# Electron affinity among films with (100) faces

Which of these 10 films with (100) faces has an electron affinity of 4.6 eV, within 0.1 eV? Each candidate is calculated in turn, with r2SCAN in VASP 6.6.1. The table lists the band gap of each candidate. The values come from earlier calculations.

```
candidate	crystal structure	film	band gap (eV)
PbSe2(100)	I4/mcm	12.8 Å	0.28
CdHgS2(100)	Pmn2_1	6.3 Å	1.99
ThSO(100)	P4/nmm	3.9 Å	3.75
Ag2HgGeSe4(100)	I-42m	14.7 Å	0.68
AlGa2Sb3(100)	I-4m2	4.4 Å	1.26
Pb2SeS(100)	Pmn2_1	8.6 Å	1.42
GeSn(100)	Pmna	6.4 Å, H-capped	1.09
Ca2ZnN2(100)	I4/mmm	3.6 Å	0.56
YClO(100)	P4/nmm	9.7 Å	4.88
In2AgAsSe2(100)	I-4m2	4.3 Å	0.55
```

Earlier data on films with (100) faces help here. Those with a larger band gap tend to have a smaller electron affinity. So the band gap points to the next candidate.

For GeSn(100), the first candidate, the calculation gives 3.7 eV.

The value falls short. The choice moves to a smaller band gap: PbSe2(100), at 0.28 eV. It gives 4.6 eV.

The result is within the tolerance. The search ends with this crystal.